### Biaxial strain in the (0001) plane as a control parameter for the mean nearest-neighbour distance of BP (wurtzite)

Aim of this experiment: find the biaxial strain in the (0001) plane that brings the mean nearest-neighbour distance of BP (wurtzite) to 1.9660 Å (tolerance 0.0020 Å). Method: PBEsol, as implemented in Quantum ESPRESSO. In this protocol, the allowed settings are fixed to -1, 0, +1 and +2 %. Intermediate settings cannot be run.

The starting point is 0 %, with a result of 1.9522 Å. Known from physics: stretching a crystal usually moves its atoms apart. With the current value too low, the search moves to +2 % and obtains 1.9788 Å.

From a linear estimate through the two most recent runs, the target should lie at about +1.0 %. The next run is at +1 %, the nearest available setting, and gives 1.9674 Å. This lies within the tolerance around the target of 1.9660 Å, so the search ends after three runs.